### Finding the strain along [001] under uniaxial stress that gives Zr2Hf4NbN7 (C2/m) a chosen volume per atom

At which strain along [001] under uniaxial stress does the volume per atom of Zr2Hf4NbN7 (C2/m) reach 11.83 Å³, to within 0.01 Å³? We answer this with PBE calculations in VASP. Runs are possible only at the following settings: -1.5, 0, +1.5 and +3 %.

Our first run is at 0 %. It yields 11.69 Å³. The value so far is too low. Since stretching a crystal usually gives it more volume, the next run uses +1.5 %, which gives 11.76 Å³. A straight line through the last two runs reaches the target at about +3.0 %. The nearest available setting is +3 %, which gives 11.83 Å³. This result is close enough to 11.83 Å³, so we stop here.